**Screening crystals of four elements by band gap**

Among 13 crystals of four elements, which one has a band gap of 2.779 eV (within 0.100 eV)? We compute candidates singly with PBE in GPAW. We take the crystal structures from an earlier relaxation with PBEsol. The table below lists the known mean atomic mass of each candidate.

```
candidate,mean atomic mass (u)
Li2Cu2NCl (Immm),31.74
ScAlGa2Se6 (R3),68.52
PtSnTe2S2 (Cm),105.52
AlGa7Sb2As6 (Pm),75.51
Ca2ZrTiO6 (I4/m),31.52
CdHgTeS (Pmm2),118.16
Sr2CdTeO6 (C2/m),51.12
HfTiSO (P3m1),68.60
LiIn2AuSe4 (I-4),93.68
VW2Si3Ge3 (Cm),80.09
Sr2TiMnO6 (P4/mmm),37.40
KAl2TlF8 (Cmmm),37.45
Cd4TeSe2S (Pmm2),95.91
```

To choose candidates, we use a trend from earlier results: among crystals of four elements, a higher mean atomic mass mostly comes with a smaller band gap.

The first candidate is ScAlGa2Se6, and its band gap comes out as 0.797 eV. That is too low, so we take a crystal with a lower mean atomic mass: Ca2ZrTiO6, with 31.52 u. It gives 2.798 eV. The result satisfies the target 2.779 eV, so the search ends here. It takes two runs.